**Finding the strain along [110] under uniaxial stress that gives SiC (zinc blende) the uniaxial stress I want**

To find the strain along [110] under uniaxial stress at which SiC (zinc blende) has a uniaxial stress of 9.4 GPa (within 0.9 GPa), I ran a series of revPBE+D3(BJ) calculations with VASP 6.6.1. Only -2, -1, +1 and +2 % are available as settings for the runs.

A first calculation at +1 % comes out at 4.6 GPa. The value so far is too low, and since more stretching needs more tensile stress, the next setting to try is +2 %, which gives 8.9 GPa. The result is within the tolerance, which ends the search after two runs.